# Setting the density of Ti4CN3 (R-3m) by means of biaxial strain in the (0001) plane

This section looks for the biaxial strain in the (0001) plane that gives Ti4CN3 (R-3m) a density of 5.35 g/cm³, within 0.01 g/cm³. All runs use GFN1-xTB in tblite. Calculations are available only at -0.75, 0, +0.75 and +1.5 %.

At 0 %, the first run gives 5.45 g/cm³. A result that is too high calls for a change of setting. The change is chosen because stretching a crystal usually lowers its density. +1.5 % is taken next. It yields 5.35 g/cm³. This value is close enough to the target. The search is complete.